This workflow looks for the biaxial strain in the (0001) plane that brings the strain normal to the plane of GeSn2Te3 (P-3m1) to 0.99 %, with a tolerance of 0.20 %. The calculations use PBEsol in VASP. The set of settings for which runs can be carried out is fixed to -2, -1, +1 and +2 %.

A first run is made at +1 %. It gives -1.01 %. Because a crystal that is stretched in a plane usually gets thinner across it, and the value so far is too low, the workflow moves to -1 %. This run gives 1.00 %. With this result inside the tolerance, the workflow stops, having used two runs in total. An interpolation between the runs puts the point of exactly 0.99 % at about -0.99 %.